The task is to find the biaxial strain in the (0001) plane at which NbWSe3S (P3m1) has a volume per atom of 20.28 Å³, within 0.05 Å³. The calculations are carried out with r2SCAN+D3(BJ) in VASP. The runs are restricted to -1, 0, +1 and +2 %, and no other settings can be used.

At 0 %, the first calculation gives 20.59 Å³. At this stage the value is too high. We know that stretching a crystal usually gives it more volume, so we move to -1 % and obtain 20.25 Å³. That is within the tolerance, so the search finishes after two runs.